# Finding the biaxial strain in the (100) plane at which ZrHf3Se8 (P2/m) reaches a target volume per atom

For ZrHf3Se8 (P2/m), which biaxial strain in the (100) plane brings the volume per atom to 24.0 Å³? We accept a result within 0.1 Å³. Calculations are done with PBE+D3(BJ), using GPAW 26.7.0. The setting is limited to a fixed set. It can take -0.75, 0, +0.75 and +1.5 %, and nothing in between.

First run: 0 %. Result: 24.3 Å³.

We try -0.75 % next, because the value is too high and stretching a crystal usually gives it more volume. The run gives 24.0 Å³. The result lies within the tolerance, so the search is over.